We look for an elastic constant C13 of 116.1 GPa, within 2.0 GPa, among 14 crystals that contain yttrium. The candidates are calculated one after the other with SevenNet-0, run in SevenNet 0.13.0.

We start from values found in earlier calculations. The following table gives the volume per atom for each candidate.

\begin{tabular}{lr}
\hline
candidate & volume per atom (Å³) \\
\hline
YTlAgAuO4 (P-6m2) & 17.1 \\
PrYO2F2 (R3m) & 14.6 \\
YAlIn2N4 (P3m1) & 15.4 \\
Y2AlN3 (P6\_3mc) & 16.1 \\
LuYO2F2 (R3m) & 13.0 \\
YHF2 (P4/mmm) & 21.0 \\
YbYAl2O6 (P-3m1) & 12.1 \\
KYHf2O6 (P4/mmm) & 13.7 \\
La2YScO6 (P-3m1) & 16.5 \\
YGaN2 (R-3m) & 12.2 \\
La5YO9 (R3) & 16.2 \\
Y2ScAlO6 (P-6m2) & 13.0 \\
Y3AlO6 (R3) & 13.1 \\
YScGa2O6 (P-3m1) & 12.1 \\
\hline
\end{tabular}

Earlier results for crystals that contain yttrium show that those with a larger volume per atom mostly have a lower elastic constant C13. We use this to guide the choice. The search opens with Y2AlN3, whose elastic constant C13 turns out to be 106.4 GPa. We are below the target, so the next crystal should have a smaller volume per atom. PrYO2F2 fits, with 14.6 Å³, and gives 80.1 GPa. This is a setback. PrYO2F2 lands further from the target, contrary to the rule of thumb, which shows that the volume per atom is not the only factor. We keep searching. We are below the target, so the next crystal should have a smaller volume per atom. YScGa2O6 fits, with 12.1 Å³, and gives 133.0 GPa. Too high. To bring the value down, we move to a larger volume per atom. The next candidate is KYHf2O6 with 13.7 Å³, and it gives 102.3 GPa. Too low. To bring the value up, we move to a smaller volume per atom. The next candidate is YGaN2 with 12.2 Å³, and it gives 115.9 GPa. The result lies within the tolerance, so we have found the crystal we wanted after five runs.